A target band gap among crystals that contain zinc

Task: among 13 crystals that contain zinc, find one whose band gap is 0.488 eV, within 0.100 eV. Candidates are computed one after another. We use PBEsol+U in VASP. Earlier calculations give the mean nearest-neighbour distance of each candidate. The table lists these values.

```
candidate     structure  mean nearest-neighbour distance (Å)
MgZnSiGeP4          I-4                                 2.31
Sr2ZnTeO6         Fm-3m                                 2.11
ScZnAlO4            R3m                                 1.92
ZnAlPSe             R3m                                 2.36
ZnO            wurtzite                                 1.93
ZnAl3GaCdO8         R3m                                 1.94
ZnGa4CdO8         F-43m                                 1.99
Zn2TeS              R3m                                 2.37
Mg5ZnO6            C2/m                                 2.09
ScZnGaO4            R3m                                 1.95
ScZnInO4            R3m                                 2.03
ZnAu2SiSe2S2         C2                                 2.28
Mg2ZnCdO4          P3m1                                 1.98
```

We limit the rule to crystals that contain zinc. For these, earlier results show that a larger mean nearest-neighbour distance mostly means a smaller band gap. The next candidate is chosen accordingly.

1. First candidate: Sr2ZnTeO6, with a band gap of 1.414 eV.
2. The result lies above the target. So we move to a larger mean nearest-neighbour distance. ZnAu2SiSe2S2, with 2.28 Å, gives 0.686 eV.
3. The linear estimate from the last two results is a mean nearest-neighbour distance of about 2.33 Å. The closest remaining candidate is MgZnSiGeP4, with 2.31 Å. Its result is 1.232 eV.
4. MgZnSiGeP4 breaks the rule of thumb. Its result moved away from the target. The mean nearest-neighbour distance does not settle the matter alone. We keep searching. As the result exceeds the target, we turned to a crystal with a larger mean nearest-neighbour distance, namely Zn2TeS (2.37 Å), which yields 0.546 eV.

This matches the target of 0.488 eV. The crystal sought is found after four runs.